The question is at which thickness of a film with (010) faces the mean nearest-neighbour distance of Fe2NiPt (C2/m) reaches 2.483 Å, within 0.002 Å. It is answered by PBE calculations in the unnamed code. No settings other than 4, 5.4, 6.7 and 8 Å are accessible for the runs.

First, 5.4 Å is tried. This gives 2.457 Å. The value is too low. Since the direction is not yet known, 6.7 Å is tried next, and 2.482 Å is obtained. This result is accepted, as it falls within the tolerance of the target. The search required two runs.